# Search over the pressure for a specified lattice parameter a in GaAgH4O4 (P2/m)

Target: a lattice parameter a of 4.4064 Å for GaAgH4O4 (P2/m), within 0.0080 Å. The setting varied is pressure, and each run is carried out with PBE+D3(BJ) in VASP. Runs are possible at 0, 1, 2 and 3 GPa and at no other setting.

A first calculation at 0 GPa returns 4.5243 Å. At this point the result is too high. It is known that pressure usually shortens the lattice parameters, so the search moves to 2 GPa, obtaining 4.4053 Å. With this value inside the tolerance, the workflow finishes. By interpolation, the setting giving exactly 4.4064 Å is about 1.98 GPa.